This search covers 10 crystals that contain barium. The target Young's modulus is 63.11 GPa, within 2.00 GPa. Candidates are calculated one after the other with PET-OMAD-S in UPET 0.3.1.

Known values of mean nearest-neighbour distance from earlier calculations are given in the table for each candidate.

```
candidate          mean nearest-neighbour distance (Å)
Ba4I7Cl (Pm)                                      3.38
BaZn (R-3m)                                       3.46
BaPdAs (P-6m2)                                    2.81
BaHfPt2 (Amm2)                                    2.79
BaSrO2 (P-3m1)                                    2.63
Ba2HfSe4 (I4/mmm)                                 2.76
BaSr3Li4P4 (C2/m)                                 2.74
BaIr2P2 (I4/mmm)                                  2.55
BaBr2 (P-62m)                                     3.27
BaCd2Sb2 (P-3m1)                                  2.99
```

The choice uses a trend seen before in crystals that contain barium. Crystals of this kind with a larger mean nearest-neighbour distance mostly have a lower Young's modulus. Run 1 is for BaHfPt2. It gives 40.72 GPa. Too low. So the next candidate has a smaller mean nearest-neighbour distance. This is BaIr2P2, at 2.55 Å. Result: 140.57 GPa. A straight line through the last two results puts the target at a mean nearest-neighbour distance of about 2.74 Å. Of the candidates left, BaSr3Li4P4 comes nearest with 2.74 Å, and it gives 77.47 GPa. A straight line through the last two results puts the target at a mean nearest-neighbour distance of about 2.78 Å. Closest among those left is Ba2HfSe4 (2.76 Å), which gives 63.23 GPa. The result is within the tolerance. This crystal is the answer. The search took four runs.